### Finding the share of La replaced by Sc that gives LaAlO3 (cubic perovskite) its target density

At which share of La replaced by Sc does the density of LaAlO3 (cubic perovskite) come to 4.27 g/cm³, within 0.10 g/cm³? We answer this with PBEsol runs in VASP. The only settings we can calculate are 0, 25, 50, 75 and 100 %.

The run at 75 % gives 4.89 g/cm³. The result lies above the target. To find out which way to go, we run at 50 % and get 5.50 g/cm³. The last step goes the wrong way. We switch to 100 %, on the other side, and get 4.23 g/cm³. That is within the tolerance. The search takes three runs in total. Interpolation between the runs gives about 98.5 % for exactly 4.27 g/cm³.

All runs so far appear here in order:

| share replaced (%) | density (g/cm³) |
|---|---|
| 75 | 4.89 |
| 50 | 5.50 |
| 100 | 4.23 |